We screen 12 crystals that contain magnesium for a density of 5.270 g/cm³, with a tolerance of 0.200 g/cm³. Each calculation uses PET-MAD-S 1.6 in UPET 0.3.1 and treats a single candidate.

The mean atomic mass is already known for every candidate, as listed below.

```
candidate           mean atomic mass (u)
Li2MgPb (Heusler)                   61.3
Mg3HgTe3S (P3m1)                    86.0
Mg2TiSiO6 (R3)                      22.1
Na2Mg2CS (P4mm)                     23.1
MgAuPd2 (P4_2/mmc)                 108.5
Mg4Ga2Ag2Se7S (Pm)                  64.8
MgCd2WO6 (I4/m)                     52.9
MgZn4Cd3Se3S5 (Cm)                  63.8
NaMgF3 (Pnma)                       20.9
Mg10TeSe8S (Cm)                     51.7
BaSrMg4Sb4 (P-3m1)                  80.9
Mg2SeS (Pmc2_1)                     39.9
```

Among crystals that contain magnesium, those with a higher mean atomic mass mostly have a higher density, according to earlier results. The search uses this trend.

The search begins with MgAuPd2. Its density is 11.248 g/cm³.

Since the value is above the target, we try Mg2SeS, with a lower mean atomic mass of 39.9 u. This gives 2.706 g/cm³.

A linear estimate from the last two results suggests a mean atomic mass near 60.5 u. The closest remaining candidate is Li2MgPb, with 61.3 u. Its result is 5.266 g/cm³.

This crystal is therefore the one sought, and the search ends.